Volume per atom of BaHf2PbO6 (P4/mmm) as a function of biaxial strain in the (001) plane

This search looks for the biaxial strain in the (001) plane at which the volume per atom of BaHf2PbO6 (P4/mmm) comes to 14.2 Å³, to within 0.1 Å³. PBEsol calculations, run in VASP. We can compute at -4.5, -3, -1.5 and 0 %, and at no setting in between.

Run 1: -1.5 %, result 13.8 Å³. As stretching a crystal usually gives it more volume, a value that is too low calls for a step toward 0 %. That run gives 14.1 Å³. That meets the target of 14.2 Å³ within tolerance. Search closed after two runs.